**Sn3Se2S4 (Cm): biaxial strain in the (001) plane required for a given band gap**

For Sn3Se2S4 (Cm), which biaxial strain in the (001) plane gives a band gap of 1.19 eV within 0.01 eV? Calculations with r2SCAN+D3(BJ) in VASP decide. Runs can be made only at -2.25, -1.5, -0.75 and 0 %.

Run 1 (0 %): 1.31 eV.

Since the first run already sat at an end of the range and came out too high, every remaining candidate lies on one side of it. Next: -1.5 %. Result: 1.23 eV.

The linear estimate is about -2.25 %, and the nearest setting available is -2.25 %. It gives 1.18 eV.

The target is 1.19 eV, and this result is within the tolerance. Total: three runs.